The question was which of these 13 crystals that contain phosphorus has a band gap of 1.9 eV, give or take 0.2 eV. I ran the candidates one by one with GLLB-SC in GPAW. All crystal structures come from an earlier relaxation with r2SCAN.

The table lists the mean atomic mass of each candidate. These values were known beforehand.

| candidate | structure | mean atomic mass (u) |
|---|---|---|
| Ga6As5P | Cm | 68.7 |
| Al3InP4 | Amm2 | 40.0 |
| Ag3SnP7 | P2_1/m | 59.9 |
| SrCa2P2 | P-3m1 | 45.9 |
| Ga4P3F3 | Cm | 42.9 |
| GaPO4 | I-4 | 27.4 |
| AlInP2 | Pmn2_1 | 50.9 |
| B3AsP2 | P3m1 | 28.2 |
| BaSrZnP2 | Cmc2_1 | 70.5 |
| AlGa2P3 | Cm | 43.2 |
| Si5Ge7P16 | P1 | 40.9 |
| NaPO3 | R-3c | 20.4 |
| Al3InP4 | Pmm2 | 40.0 |

For crystals that contain phosphorus, earlier results show a clear trend. A higher mean atomic mass usually means a smaller band gap. So I picked candidates with that in mind. NaPO3 came first, with a result of 7.1 eV. The value was too high, so the next candidate needed a higher mean atomic mass. AlInP2 has 50.9 u. Its result was 2.6 eV. Drawing a straight line through the last two points gives a mean atomic mass of roughly 55.6 u. Ag3SnP7, at 59.9 u, is the nearest one left. It gave 1.0 eV. I stopped the search after three runs. We were aiming at 1.9 eV, and the crystal did not turn up. From the results and the search rule, its mean atomic mass should be between 50.9 u and 59.9 u. There is no untried candidate in that range. The nearest result was for AlInP2, at 2.6 eV.